# Adjustment of the biaxial strain in the (001) plane to reach a chosen strain normal to the plane for YAlO3 (Imma)

For YAlO3 (Imma), we look for the biaxial strain in the (001) plane giving a strain normal to the plane of 0.5 %, accepting results within 0.1 %. The calculations use PBEsol in Quantum ESPRESSO. The permitted settings are fixed at -2, -1, +1 and +2 %, and no other values can be requested.

We start at +1 %, which gives -0.6 %. At this point the result is too low. It is known that a crystal that is stretched in a plane usually gets thinner across it, so the search moves to -1 %, obtaining 0.6 %. This meets the target of 0.5 % within the tolerance, which concludes the search.